At which pressure does the lattice parameter a of Zr2HfO6 (I4/mmm) reach 3.5968 Å, within 0.0010 Å? We answer this with PBE calculations in Quantum ESPRESSO. Calculations are available only at 0, 1.5, 3 and 6 GPa.

Starting from 0 GPa, the calculation gives 3.6111 Å. 1.5 GPa is chosen next because the value is too high and pressure usually shortens the lattice parameters. This run gives 3.6037 Å. A straight line through the last two runs reaches the target at about 2.9 GPa. The nearest available setting, 3 GPa, gives 3.5965 Å. This lies within the tolerance, and the search ends after three runs.